The aim is to find which of 9 crystals of space group Amm2 has a volume per atom of 13.8 Å³, within 0.4 Å³. The volume per atom is calculated with SevenNet-l3i5+D3(BJ) in SevenNet, one candidate at a time. Each candidate's mean atomic mass, which is already available, is given in the table below.

| candidate | mean atomic mass (u) |
|---|---|
| Ba2ZrTiO6 | 51 |
| Rb2KTa3B2O12 | 48 |
| BaTiO3 | 47 |
| BaTi2SnO6 | 45 |
| TaNbV2O10 | 38 |
| Ca2ZrTiO6 | 32 |
| Ga4SbAs2P | 73 |
| Ca8BiAs3O2 | 56 |
| ZrTiPb2O6 | 65 |

In earlier results for crystals of space group Amm2, candidates with a higher mean atomic mass have mostly had a larger volume per atom. This is used here to narrow the choice.

We begin with BaTiO3, for which the calculation gives 13.1 Å³. The value is below the target. The next candidate therefore has a higher mean atomic mass: Rb2KTa3B2O12, at 48 u, gives 13.5 Å³. After two runs, the target is reached: Rb2KTa3B2O12 gives 13.5 Å³, close enough to 13.8 Å³.